Reaching a target band gap in GaN (zinc blende) by adjusting the strain along [001] under uniaxial stress

Using PBE0@PBE in GPAW, we look for the strain along [001] under uniaxial stress that brings the band gap of GaN (zinc blende) to 3.284 eV, with a tolerance of 0.005 eV. The structures used here come from an earlier relaxation with PBE. The available settings are limited to 0, +0.75, +1.5 and +2.25 %.

Our first try is at 0 %, which gives 3.387 eV. The value from the first run, made at one end of the range of settings, is too high. The remaining candidates all lie on one side of it. Taking +0.75 % next, we get 3.355 eV.

A straight line through the last two runs reaches the target at about +2.41 %. The nearest setting available is +2.25 %, which gives 3.281 eV. The result falls within the tolerance, so the search is finished after three runs.